**Finding a chosen effective hole mass among crystals of space group P3m1**

The aim is to find, among 9 crystals of space group P3m1, a crystal whose effective hole mass is 0.569 mₑ, to within 0.010 mₑ. Candidates are calculated one after the other using PBEsol in VASP. Earlier calculations already give the band gap for every candidate, as listed here.

| candidate | band gap (eV) |
|---|---|
| Al3BAs2P2 | 0.6 |
| Mg5Cd3S8 | 1.7 |
| Al2Ga6As7P | 0.6 |
| Al4GaBN6 | 3.5 |
| AlGaBN3 | 2.7 |
| MgZn2BeTe4 | 1.6 |
| CaZnHgTe3 | 0.4 |
| BeCd5Se3S3 | 0.7 |
| MgCdO2 | 0.8 |

Among crystals of space group P3m1, a larger band gap has mostly gone with a larger effective hole mass in earlier results. That is a useful guide for picking the next candidate.

The first candidate is Al4GaBN6, and its effective hole mass comes out as 0.837 mₑ.

Too high. Moving to a smaller band gap, the next choice is Mg5Cd3S8 (1.7 eV), which yields 0.561 mₑ.

The answer is Mg5Cd3S8, at 0.561 mₑ. It took two runs to get there.